**Search over pressure for a chosen mean nearest-neighbour distance of TaPbSe2 (P-6m2)**

The mean nearest-neighbour distance of TaPbSe2 (P-6m2) depends on the pressure, and PBE runs in CP2K 2026.2 are used to find where it reaches 2.6871 Å, within 0.0020 Å. Calculations can be performed at 0, 1, 2, 3 and 4 GPa only.

Starting at 0 GPa, the run returns 2.7283 Å. The current value is too high. Since pressure usually brings the atoms closer together, the next run uses 1 GPa, which gives 2.7164 Å.

The linear estimate from the last two runs is about 3.5 GPa. The run at 3 GPa, the closest available setting, gives 2.6957 Å. The last two runs define a straight line that meets the target at about 3.8 GPa. The nearest possible setting, 4 GPa, yields 2.6867 Å. This is within the tolerance of the target, and the search ends after four runs.